The question is which of 13 crystals of space group R3 has a band gap of 4.21 eV, within 0.20 eV. I calculated candidates one at a time using PBEsol in CP2K. The table below gives the formation energy of each candidate, taken from earlier calculations.

| candidate | formation energy (eV/atom) |
|---|---|
| La5AlO9 | -3.282 |
| NbCr2AlS6 | -0.928 |
| LaInNi2O6 | -1.649 |
| ZnCdSi2Se6 | -0.347 |
| Sc2AlInO6 | -2.939 |
| WSi3Pb3O12 | -2.129 |
| ZnCdSi2S6 | -0.616 |
| ZnCdSi2O6 | -2.094 |
| LiTa2HO6 | -2.371 |
| Nb2GeO6 | -2.328 |
| Y3GaO6 | -3.133 |
| CoNi3Si4 | -0.527 |
| Mg2GeSnSe6 | -0.517 |

For crystals of space group R3, earlier results point to a pattern: a higher formation energy usually comes with a smaller band gap. That is what I went by here.

1. The first candidate is CoNi3Si4, and its band gap comes out as 0.00 eV.
2. Too low. I moved to Y3GaO6, whose formation energy is lower at -3.133 eV/atom, and got 4.17 eV.

This crystal is the match, and the search is finished after two runs.